## Search over biaxial strain in the (0001) plane for a chosen density in Ga4TeSeS2 (P3m1)

For Ga4TeSeS2 (P3m1), the biaxial strain in the (0001) plane giving a density of 4.772 g/cm³ within 0.010 g/cm³ is sought by calculation (PBE+D3(BJ), GPAW). Settings that can be run are limited to -3.6, -2.4, -1.2 and 0 %.

Initial setting 0 %. Result: 4.697 g/cm³.

With the value too low, -2.4 % is taken next, since stretching a crystal usually lowers its density. Obtained: 4.855 g/cm³.

A linear estimate gives about -1.1 %. Run at -1.2 %, nearest possible: 4.774 g/cm³.

That meets the target 4.772 g/cm³ within tolerance. Search stopped after three runs.